### Crystals of space group P3m1: which one has the wanted minimum optical phonon frequency

We look for a minimum optical phonon frequency of 88 cm⁻¹, within 5 cm⁻¹, among 16 crystals of space group P3m1. One crystal is calculated at a time. The method is MACE-MPA-0, and the program is MACE. Each candidate has a known bulk modulus from previous calculations. The table shows these values.

| candidate | bulk modulus (GPa) |
|---|---|
| Cd4Te2SeS | 37.79 |
| CaZn5O6 | 111.59 |
| MgZnHgS3 | 56.37 |
| Zn2HgSeS2 | 54.15 |
| Si11Ge | 84.77 |
| TiPdRuSi6 | 106.07 |
| MgGePN | 101.33 |
| HfNb2SiC2 | 195.69 |
| Sc2AlInN4 | 141.59 |
| Zn8TeSe3S4 | 58.55 |
| Hg6SeS5 | 46.23 |
| AlRhIr | 221.96 |
| Ta3Nb3CN2 | 269.84 |
| ZnHgSe2 | 46.38 |
| Fe2CoPd | 161.31 |
| MnMoAsP | 158.58 |

Earlier results for crystals of space group P3m1 show a trend. Those with a higher bulk modulus mostly have a higher minimum optical phonon frequency. This trend guides the choice of candidates.

The first candidate is MgZnHgS3. Its minimum optical phonon frequency comes out as 36 cm⁻¹.

This is too low. So a crystal with a higher bulk modulus is next: Sc2AlInN4, with 141.59 GPa. It gives 86 cm⁻¹.

This crystal reaches 88 cm⁻¹ within the tolerance. The search stops here.